**Worked example: finding the biaxial strain in the (100) plane at which Zr2SiGeO8 (P-4m2) reaches a chosen band gap**

We want the biaxial strain in the (100) plane that brings the band gap of Zr2SiGeO8 (P-4m2) to 8.583 eV, with a tolerance of 0.030 eV. To find it, we run calculations with GLLB-SC in GPAW 26.7.0 at several settings. Keep in mind that the geometries come from an earlier relaxation with PBEsol. Only the settings -1.5, 0, +1.5 and +3 % are open to us, so we work with these.

At 0 %, the first calculation gives 8.782 eV. The value is above the target, but a single run does not show the direction. A second run at +1.5 % gives 8.583 eV. This is within the tolerance, so the search ends here.